This section describes a search: at which strain along [001] under uniaxial stress does the band gap of AlF3 (ReO3 type) come to 8.643 eV, within 0.010 eV? The calculations were done with SCAN, using GPAW. Only the settings -1.5, 0, +1.5 and +3 % can be computed, and the search is restricted to these values.

A first run at 0 % yields 8.607 eV. The result lies below the target, but a single run says nothing about the direction. A second run at +3 % gives 8.379 eV. That step moved away from the target. The next run is at −1.5 %, on the other side, and gives 8.648 eV. That is close enough to the target of 8.643 eV, and the search stops after three runs.